From 12 films with (100) faces, a crystal is to be identified whose ionisation energy is 6.05 eV, within 0.06 eV. The ionisation energy is obtained one candidate at a time from PBE calculations in Quantum ESPRESSO 7.5. The band gap of each candidate is known from earlier calculations and is listed below.

```
candidate	crystal structure	film	band gap (eV)
Nb2O5(100)	C2/m	19.4 Å	1.481
Zn4CdTe5(100)	I-4m2	4.4 Å	2.089
ScSnSe2I(100)	I-4m2	9.0 Å	1.403
NbGaO4(100)	Cmmm	6.5 Å	1.776
AlIn2N3(100)	Cmc2_1	15.4 Å	0.756
MgH2(100)	rutile	11.3 Å	3.302
Al3Ga2As3P2(100)	Imm2	8.0 Å	1.227
Na6PbO5(100)	I4mm	11.7 Å	0.187
LuInO3(100)	C2/m	5.8 Å	2.247
SrBr2(100)	Pnma	17.3 Å	4.427
ZnCdTe2(100)	Pmn2_1	4.5 Å	2.361
SrCaTi2O6(100)	I-42m	5.5 Å	3.185
```

Among films with (100) faces, a larger band gap has in earlier results mostly gone with a higher ionisation energy, and the search is guided accordingly.

The first crystal calculated is Na6PbO5(100), with a result of 3.65 eV. The value is too low. Taking MgH2(100) next, whose band gap is 3.302 eV and thus larger, gives 6.08 eV. MgH2(100) meets the target with 6.08 eV, after two runs in total.